This search looks for an extinction coefficient at 589 nm of 4.74, within 0.20, among 16 crystals that contain silver, calculating one candidate at a time with r2SCAN in VASP. Earlier calculations give the band gap of each candidate:

| candidate | band gap (eV) |
|---|---|
| AlAg2BS4 (I-4) | 2.56 |
| Ag3Sn (Imm2) | 0.00 |
| Mg2Ag4GeSnSe8 (C2) | 0.84 |
| TaAg3 (P4/mmm) | 0.00 |
| Sc2CuAgS4 (P222_1) | 1.43 |
| Na3Al2AgB2S8 (C2) | 3.14 |
| Sc2CuAgS4 (I-4) | 1.53 |
| Ga4InAg3S8 (P4/m) | 0.51 |
| MgAg2GeSe4 (I-4) | 0.97 |
| ScAg2SbS4 (P2/m) | 0.54 |
| Ag4TeSeS4 (Cm) | 0.00 |
| Ag3Au3Sn2 (Pmn2_1) | 0.00 |
| Mg2GaAgS4 (I-42m) | 2.62 |
| CaAgAuSiS4 (C2) | 1.13 |
| CaAg2S2 (P-3m1) | 1.26 |
| In8AgAu (C222) | 0.00 |

Within crystals that contain silver, earlier results indicate that the extinction coefficient at 589 nm is mostly lower where the band gap is larger. This guides which candidate comes next. The first candidate is Ga4InAg3S8, with an extinction coefficient at 589 nm of 0.23. Too low, so the search moves to a smaller band gap and takes Ag3Sn (0.00 eV), which yields 4.68. The search ends here. This crystal meets the target of 4.74.